# Share of In replaced by Al needed for GaInN2 (R-3m) to reach a target volume per atom

At which share of In replaced by Al does the volume per atom of GaInN2 (R-3m) come to 9.878 Å³, within 0.100 Å³? PBE calculations in Quantum ESPRESSO 7.5 were used to find out. The calculations could be set up at 0, 33.3, 66.7 and 100 % and at no other settings.

The first run, at 100 %, gave 9.100 Å³.

The search started from an end setting, where the value was found to be too low. This left settings on one side only. 66.7 % followed and yielded 9.907 Å³. This was within the tolerance, and the search ended after two runs.